### A search of crystals with the Heusler structure for a given net spin moment per atom

Task: find which of 11 crystals with the Heusler structure has a net spin moment per atom of 1.24 μB, within 0.05 μB. Net spin moment per atom is calculated one candidate at a time with LDA in CP2K. Before the calculations, each structure was relaxed with PBEsol. For each candidate, the density of states near the Fermi level is available from earlier calculations. The values are as follows.

```
candidate  DOS within 0.2 eV of the Fermi level (states/eV per atom)
MnAlCo2                                                          0.6
AlFe2Sn                                                          0.9
CrCo2Si                                                          2.6
MnCo2Si                                                          0.3
AlFeCo2                                                          0.3
MnNi2Sb                                                          0.6
MnGaCo2                                                          0.6
TiCo2Sn                                                          0.4
CrAlCo2                                                          1.0
MnNi2Sn                                                          0.6
CrGaCo2                                                          1.1
```

Among crystals with the Heusler structure, a higher density of states near the Fermi level has mostly gone with a smaller net spin moment per atom in earlier results. The search uses this to choose candidates.

Candidate one, AlFe2Sn, yields 0.10 μB. The result is below target. Next is MnCo2Si, with a lower density of states near the Fermi level of 0.3 states/eV per atom, giving 1.25 μB. With this result inside the tolerance, this crystal is the answer. The search ends.